# Search for the pressure that gives MgCd2S3 (P6_3mc) a target change in volume per atom

The pressure is to be found at which MgCd2S3 (P6_3mc) has a change in volume per atom of -8.84 %, within 0.30 %. Calculations are done with PBE in VASP 6.6.1. Runs can be performed at the following settings only: 1.5, 3, 4.5 and 6 GPa.

At 4.5 GPa, the first result is -6.86 %. This lies above the target. For a second point, the run at 6 GPa gives -8.68 %. The target of -8.84 % is met within the tolerance. The search is complete after two runs.